Search over pressure for a target density in Nb4VSe8 (P6_3/mmc)

Using the unnamed code with r2SCAN, we look for the pressure at which the density of Nb4VSe8 (P6_3/mmc) comes to 6.72 g/cm³, to within 0.03 g/cm³. Runs are possible only at 0, 2, 4 and 8 GPa.

With 0 GPa as the starting point, the value is 6.48 g/cm³. The value so far is too low. Since pressure raises the density, the next run moves to 2 GPa, which gives 6.65 g/cm³. That step went the right way but not far enough, so 4 GPa is next. It gives 6.81 g/cm³. No setting meets the tolerance. The neighbouring settings 2 GPa and 4 GPa bracket the target of 6.72 g/cm³, but neither result lies close enough. Closest is 2 GPa, at 6.65 g/cm³. A straight line between the two results reaches the target at about 2.9 GPa.